# How the biaxial strain in the (100) plane sets the volume per atom of TaNb2VO10 (Amm2)

At which biaxial strain in the (100) plane does the volume per atom of TaNb2VO10 (Amm2) reach 16.74 Å³, within 0.05 Å³? We answer this with PET-OMat-S calculations in UPET 0.3.1. The choice is restricted to the settings -1, 0, +1 and +2 %, since runs are possible at these values only.

The search begins at 0 %, with a result of 17.03 Å³. It is well established that stretching a crystal usually gives it more volume. With the current value too high, the sensible next choice is −1 %, and it yields 16.72 Å³.

This meets the tolerance, and the search ends here, having taken two runs in total. An interpolation between the runs places the exact value of 16.74 Å³ at roughly −0.94 %.